# Screening crystals of two elements for a chosen band gap

Runs with G0W0@r2SCAN in VASP are used to find a crystal with a band gap of 6.9 eV, within 0.2 eV. There are 11 crystals of two elements to choose from, and they are calculated one at a time. These calculations start from structures relaxed with r2SCAN.

The table below lists the known mean atomic mass of each candidate.

```
candidate    structure  mean atomic mass (u)
InP           P4_2/mnm                  72.9
CaF2          fluorite                  26.0
LaN          rock salt                  76.5
AlAs       zinc blende                  51.0
MgO               R-3m                  20.2
GaN          rock salt                  41.9
SrO           P6_3/mmc                  51.8
SnS               Cmcm                  75.4
Ag2Te             Cmcm                 114.4
Si4Ge             C2/m                  37.0
HfO2            P2_1/c                  70.2
```

For crystals of two elements, earlier results link mean atomic mass and band gap. A higher value of one mostly comes with a lower value of the other. The choice of candidates follows this. Candidate 1 is GaN, with a band gap of 1.7 eV. This is below the target. The next crystal is MgO, whose mean atomic mass of 20.2 u is lower. It gives 6.8 eV. This value is close enough to the target. No further crystal is checked.